Question: at which biaxial strain in the (001) plane does the volume per atom of CdSe (zinc blende) reach 28.76 Å³, within 0.01 Å³? Calculations with PBE+D3(BJ) in Quantum ESPRESSO answer it. Runs are available only at 0, +0.8, +1.6 and +2.4 %.

The search starts at 0 %. The result is 28.65 Å³. So far the value is too low. The search moves to +0.8 % because stretching a crystal usually gives it more volume. Result: 28.76 Å³. This is within the tolerance. The search ends.